# Selecting a candidate by minimum direct gap from crystals that contain tin

Question: which of 9 crystals that contain tin has a minimum direct gap of 3.0 eV, within 0.1 eV? The minimum direct gap is calculated for one candidate at a time with mBJ in VASP 6.6.1. All geometries come from an earlier relaxation with r2SCAN. For guidance, the table gives the already known mean atomic mass of every candidate.

| candidate | mean atomic mass (u) |
|---|---|
| CaHf2SnO6 (Amm2) | 61.18 |
| ZrSn2Pb3O9 (Pmm2) | 72.95 |
| BaSn2PbO6 (P4/mmm) | 67.79 |
| CaSnO3 (cubic perovskite) | 41.36 |
| GeSnTe2 (C2/m) | 111.63 |
| Sr2TiSnO6 (I4/m) | 43.78 |
| Ba3TiSn2O9 (P4/mmm) | 56.08 |
| Si10GeSn5 (P2) | 59.19 |
| ZrSnPb2O6 (Pm) | 72.03 |

As earlier results for crystals that contain tin show, a higher mean atomic mass usually means a smaller minimum direct gap. Candidates are chosen with this in mind.

1. First up is BaSn2PbO6, at 3.5 eV.
2. With the result too high, the search moves to ZrSn2Pb3O9, whose mean atomic mass is 72.95 u, a higher value. It yields 3.1 eV.

That matches the target of 3.0 eV, and the search ends after two runs.